Task: which of 11 crystals of space group R3m has a mean nearest-neighbour distance of 1.906 Å, within 0.030 Å? We calculate the mean nearest-neighbour distance with LAK in VASP, one candidate at a time. The mean atomic mass of each candidate is already known. It is listed below.

\begin{tabular}{lr}
\hline
candidate & mean atomic mass (u) \\
\hline
InAlN2 & 42.45 \\
MgGeN2 & 31.24 \\
MgHgTe2 & 120.02 \\
RbBrO3 & 42.67 \\
CdHg3S4 & 105.30 \\
AlCuTe2 & 86.43 \\
Zn2TeSe & 84.33 \\
ZnHgSeS & 94.25 \\
GaIn6As7 & 91.65 \\
GaBAs2 & 57.59 \\
HfZnP2 & 76.45 \\
\hline
\end{tabular}

This rule holds for crystals of space group R3m in earlier results: if the mean atomic mass is higher, the mean nearest-neighbour distance is mostly larger too. It guides the search.

1. The first candidate is CdHg3S4. The calculation gives 2.606 Å.
2. This is too high. So we pick a crystal with a lower mean atomic mass: RbBrO3, with 42.67 u. It gives 1.947 Å.
3. The linear estimate for the mean atomic mass is about 38.77 u. No crystal left matches it exactly. InAlN2 comes closest with 42.45 u and gives 1.960 Å.
4. For InAlN2, the value went the wrong way. The rule of thumb does not hold here. The mean atomic mass is not the only factor. The search goes on. Since the value is too high, we choose MgGeN2, with a lower mean atomic mass of 31.24 u. The calculation gives 1.893 Å.

For MgGeN2 we get 1.893 Å. This is close enough to 1.906 Å, so we stop here.